Task: find the biaxial strain in its plane at which the minimum direct gap of CaZnCl4 (single layer) reaches 4.14 eV, within 0.01 eV. Each trial is a PBE calculation in Quantum ESPRESSO. The settings that can be run are 0, +0.75, +1.5 and +3 %, and nothing in between.

We start at 0 % and obtain 4.23 eV.

Since the starting setting was an extreme one and its result came out too high, the search can only move in one direction. Trying +0.75 % gives 4.19 eV.

From a linear estimate based on the last two runs, the target lies near +1.69 %. The closest setting we can use is +1.5 %, giving 4.15 eV.

The target of 4.14 eV is now met within the tolerance, and the search is complete.